At which thickness of a hydrogen-capped film with (001) faces does Si (diamond) have a band gap of 2.40 eV, to within 0.04 eV? We address this with HSE06 calculations in Quantum ESPRESSO 7.5. All calculations start from structures that PBEsol had already relaxed. Calculations could be carried out at 5.4, 6.8, 8.2 and 9.5 Å and at no other settings.

We begin at 9.5 Å. The result is 1.99 eV. Since the first setting lies at one end of the range, a result that is too low leaves only one side open. The search moves to 6.8 Å. This run gives 2.41 eV. The result falls within the tolerance. In total, the search took two runs.